Which of 8 crystals of space group P2/c reaches a band gap of 0.509 eV? A deviation of up to 0.100 eV is accepted. The candidates are calculated one after the other, using PBEsol in GPAW.

The formation energy of each candidate is known from earlier calculations. The values are listed below.

```
candidate  formation energy (eV/atom)
YTaO4                         -3.3355
ZrNiSi4                       -0.3817
SrCaSi4                       -0.4137
SnPb                           0.0535
YNbO4                         -3.2805
Mg3SbAs                       -0.4824
TiAl4Mo                       -0.2336
ZnWO4                         -1.9836
```

The choice of candidates relies on earlier results for crystals of space group P2/c. There, the band gap mostly falls as the formation energy rises. Those with a higher formation energy mostly have a smaller band gap. SnPb is calculated first. It gives 0.000 eV. The last result is too low. A crystal with a lower formation energy is next. This is ZrNiSi4, with a formation energy of -0.3817 eV/atom. It gives 0.000 eV. The result falls short. The search moves to a lower formation energy. The candidate is Mg3SbAs, at -0.4824 eV/atom. The result is 0.460 eV. Its value meets the target of 0.509 eV within the tolerance. The search stops with this crystal.